For ZrO2 (fluorite), we look for the pressure that brings the density to 6.23 g/cm³, to within 0.01 g/cm³, using r2SCAN calculations in the unnamed code. Runs can be done only at -1, 0, 0.9 and 4.5 GPa, and at no other settings.

We start at 0 GPa, which gives 6.21 g/cm³.

The current value is too low. It is known that pressure raises the density, so 0.9 GPa is the sensible next setting. It gives 6.23 g/cm³. This result is within tolerance, and the search is done.